At which biaxial strain in the (0001) plane does the volume per atom of Li4MnCo3O8 (R-3m) reach 8.215 Å³, within 0.020 Å³? PBE calculations in the unnamed code answer this. Calculations are available only at the following settings: -3, -2, -1 and 0 %.

The search begins at 0 %, with a result of 8.327 Å³. The value so far is too high. Since stretching a crystal usually gives it more volume, the next run uses -2 %, which gives 8.096 Å³. By a linear estimate, the target lies at about -1.0 %. The next run uses the nearest available setting, -1 %, and gives 8.211 Å³. The target of 8.215 Å³ is thus met within the tolerance, and the search stops here.